## Searching boron interstitials for a given defect formation energy

We are looking among 12 boron interstitials for one with a defect formation energy of 3.01 eV, give or take 0.20 eV. Each candidate is calculated separately with PET-OMAD-S in UPET 0.3.1. Here is the maximum shift of a host atom of each candidate, as found in earlier calculations.

| candidate | crystal structure | defect | max. shift of a host atom (Å) |
|---|---|---|---|
| TaNbMo2C2 | P3m1 | B interstitial, cell of 25 atoms | 0.08 |
| Zr4HfTiSi4 | P4/m | B interstitial, cell of 31 atoms | 0.26 |
| TaSiAs | P4/nmm | B interstitial, +1% biaxial strain in the (001) plane, cell of 25 atoms | 0.31 |
| HfN | rock salt | B interstitial, cell of 55 atoms | 1.51 |
| LaPt5 | P6/mmm | B interstitial, cell of 37 atoms | 0.86 |
| HfTi2N3 | P-3m1 | B interstitial, cell of 25 atoms | 0.43 |
| Hf4Al2CN | P-3m1 | B interstitial, cell of 33 atoms | 0.28 |
| Na2Au2GePb | Cm | B interstitial, cell of 25 atoms | 0.40 |
| Ti2NO | R-3m | B interstitial, cell of 29 atoms | 1.46 |
| Nb2CN | P-3m1 | B interstitial, cell of 49 atoms | 0.40 |
| SiB3 | Imma | B interstitial, cell of 33 atoms | 1.31 |
| B | R-3m | B interstitial, cell of 49 atoms | 0.12 |

In earlier results for boron interstitials, the defect formation energy was mostly higher where the maximum shift of a host atom was larger. This tells us which candidate to try next.

For the B interstitial in Hf4Al2CN, the first candidate, the defect formation energy is 0.07 eV.

Too low, which points to a larger maximum shift of a host atom. The B interstitial in SiB3, at 1.31 Å, gives 3.10 eV.

The search stops with this crystal, since it is the one we were looking for.